**Search over thickness of a film with (11-20) faces for a target surface energy in GaAlAs2 (P3m1)**

Objective: a surface energy of 0.701 J/m² ± 0.004 J/m² for GaAlAs2 (P3m1), reached by adjusting the thickness of a film with (11-20) faces. Method: r2SCAN, run in the unnamed plane-wave code. The search is confined to 4, 8, 12 and 16 Å, since runs are possible at these settings only.

At 16 Å, the first calculation yields 0.713 J/m².

Setting 8 Å was chosen next. The first run, at the end of the available range, had given a value above the target, which leaves only settings on one side. The run with 8 Å gives 0.701 J/m².

This is within tolerance of the target, and the search ends.